Finding the strain along [110] under uniaxial stress that gives W (bcc) a chosen volume per atom

The task is to find the strain along [110] under uniaxial stress at which W (bcc) has a volume per atom of 15.929 Å³, within 0.005 Å³, using r2SCAN in VASP 6.6.1. Calculations are available only at -1.5, -1, -0.5 and 0 %.

The first run, at 0 %, gives 15.968 Å³. So far the result is too high, and stretching a crystal usually gives it more volume. The search therefore continues with -1 %, giving 15.895 Å³. A linear estimate from the last two runs puts the target near -0.53 %. The closest available setting is -0.5 %, which gives 15.931 Å³. That is close enough to 15.929 Å³. The search needed three runs in all.